The task: find which of 9 crystals that contain lithium reaches a bulk modulus of 38 GPa, within 4 GPa, calculating one candidate at a time with PBEsol in VASP. Earlier calculations supply the following values of volume per atom:

| candidate | structure | volume per atom (Å³) |
|---|---|---|
| LiIn2Ir | Heusler | 16.744 |
| LiPt2S3 | R-3m | 18.589 |
| NaLi2LaBi2 | P-3m1 | 25.152 |
| LiAg3Br4 | Pm-3m | 22.478 |
| LiHfPd2 | Heusler | 15.586 |
| NaLi3S2 | Pn-3m | 17.470 |
| LiLa | P4/mmm | 27.754 |
| Cs2LiAgCl4 | P4mm | 28.881 |
| Li3TaSe3S | R3m | 29.189 |

The choice is guided by earlier results for crystals that contain lithium: where the volume per atom is larger, values of bulk modulus are mostly lower. The search starts with Li3TaSe3S: 10 GPa. Too low. Moving to a smaller volume per atom, the next candidate is NaLi2LaBi2 (25.152 Å³), which yields 37 GPa. NaLi2LaBi2 gives 37 GPa, which meets the target.